Target: a density of 3.632 g/cm³ for Si4GeSnO12 (C2), tolerance 0.030 g/cm³. Variable: pressure. Calculations: PBE in CP2K. Calculations can be carried out for 0, 2, 4 and 8 GPa only, and at no other setting.

The first run, at 0 GPa, gives 3.299 g/cm³. The current value is too low. Since pressure raises the density, the next run uses 4 GPa. It gives 3.614 g/cm³. The result meets the target of 3.632 g/cm³ within tolerance. The search ends after two runs.